# Finding the pressure that gives ZrMn4Al8 (I4/mmm) its target mean nearest-neighbour distance

The question for ZrMn4Al8 (I4/mmm) is at which pressure its mean nearest-neighbour distance reaches 2.500 Å, within 0.002 Å. We answer it with r2SCAN calculations in VASP. Keep in mind that the calculations can only be done at 0, 2, 4, 6 and 8 GPa.

At 0 GPa, the first result is 2.538 Å. So far the result is too high. We know that pressure usually brings the atoms closer together, so that points to 2 GPa as the next setting. It gives 2.528 Å. The straight line through the two most recent runs hits the target around 7.6 GPa. At 8 GPa, the nearest available setting, we get 2.501 Å. That result is within the tolerance, which wraps up the search after three runs.